This entry looks for the pressure at which MnMoN2 (P-6m2) has a maximum atomic spin moment of 2.913 μB, within 0.006 μB. The runs use HSEsol in the unnamed plane-wave code. Before these calculations, each structure had been relaxed with PBEsol. Calculations can be run at 3, 6, 9 and 12 GPa and at no other settings.

The first run, at 3 GPa, gives 3.027 μB. The first run sat at the edge of the available settings. It came out too high. Settings on only one side are left to try. The run with 9 GPa gives 2.947 μB. A linear estimate from the last two runs puts the target near 11.6 GPa. The run is made at 12 GPa, the closest available setting. The result is 2.917 μB. The search ends here, after three runs. The result is within the tolerance.